**Search over strain along [001] under uniaxial stress for a wanted mean nearest-neighbour distance of SiO2 (rutile)**

It was to be found at which strain along [001] under uniaxial stress the mean nearest-neighbour distance of SiO2 (rutile) comes to 1.7948 Å, within 0.0010 Å. For this, calculations were run with PBEsol in VASP 6.6.1. Runs can only be carried out at the following settings: 0, +1, +2 and +3 %.

The search was started at 0 %, where 1.7680 Å was obtained.

It is known that stretching a crystal usually moves its atoms apart. With the current value too low, the search was therefore moved to +2 %, where 1.7860 Å was found.

A straight line through the last two results gives about +3.0 % for the target. The nearest available setting is +3 %, which gave 1.7944 Å.

This lies within the tolerance, and the search was stopped after three runs.

The runs referred to above are summarised in the following table, in the order in which they were performed.

| strain (%) | mean nearest-neighbour distance (Å) |
|---|---|
| 0 | 1.7680 |
| 2 | 1.7860 |
| 3 | 1.7944 |